This section determines, by calculation with PBEsol in VASP, the biaxial strain in the (001) plane that gives SrCaSi (Pnma) a minimum direct gap of 0.37 eV to within 0.01 eV. At settings other than -1, 0, +1 and +2 %, no runs could be done.

At 0 %, the first calculation yields 0.35 eV. As the value is too low and its dependence on the setting is not yet known, a second calculation is performed at +2 %. It yields 0.48 eV. As the target is enclosed by the runs at 0 % and +2 %, the next setting is +1 %, between them. It gives 0.41 eV. The target of 0.37 eV falls between the results for 0 % and +1 %, two adjacent settings, and outside the tolerance of both. The result for 0 %, 0.35 eV, is the closer. Connecting the two results by a straight line gives about +0.3 % as the point where the target is reached.

The runs are summarized below in the order in which they were performed.

```
strain (%)  minimum direct gap (eV)
0                              0.35
2                              0.48
1                              0.41
```